Which of 14 crystals of space group P3m1 has a density of 11.358 g/cm³, within 0.200 g/cm³? The density is calculated with MS-PBEl in VASP for one candidate at a time. Known mean atomic mass for all candidates:

| candidate | mean atomic mass (u) |
|---|---|
| WMoN2 | 76.95 |
| V3Al2WC2 | 51.83 |
| TaWSi2C4 | 58.63 |
| NbAlN2 | 36.98 |
| V3WSi2C2 | 52.11 |
| V3Ga2WC2 | 62.52 |
| RuWN2 | 78.23 |
| TiWSiC3 | 49.30 |
| NbVN2 | 42.97 |
| TiMoSiC3 | 34.66 |
| TiTaSi2C4 | 41.63 |
| TaNbSi2C4 | 47.26 |
| TiCrSiC3 | 27.33 |
| NbGaN2 | 47.66 |

The choice relies on earlier results for crystals of space group P3m1: where the mean atomic mass is higher, the density is mostly higher. TiCrSiC3 is calculated first: 3.881 g/cm³. That is too low. Next comes a crystal with a higher mean atomic mass: RuWN2, at 78.23 u. It gives 11.446 g/cm³. This crystal is the one sought. Search complete.